The aim is to find, among 8 crystals that contain sodium, one with a density of 3.429 g/cm³, within 0.050 g/cm³. Candidates are calculated one after another with PBE in VASP. The mean atomic mass of every candidate is known beforehand:

| candidate | structure | mean atomic mass (u) |
|---|---|---|
| K3Na2Br5 | I4/mmm | 56 |
| Na6SiTe | P-6m2 | 37 |
| NaZr2CoCl11 | C2/m | 44 |
| Na2ZrWCl6 | P-3m1 | 53 |
| NaBr | rock salt | 51 |
| Na4P3Br3 | Imm2 | 42 |
| Na3In2Cl5 | C2/m | 48 |
| Na2CoNiAs2 | P-4m2 | 52 |

Among crystals that contain sodium, a higher mean atomic mass mostly goes with a higher density, according to earlier results. The search uses this as a guide.

For a start, Na4P3Br3 is taken. Its density is 1.787 g/cm³. Too low. The search moves to a higher mean atomic mass and takes Na2ZrWCl6 (53 u). Its result is 3.434 g/cm³. This crystal meets the target, which ends the search after two runs.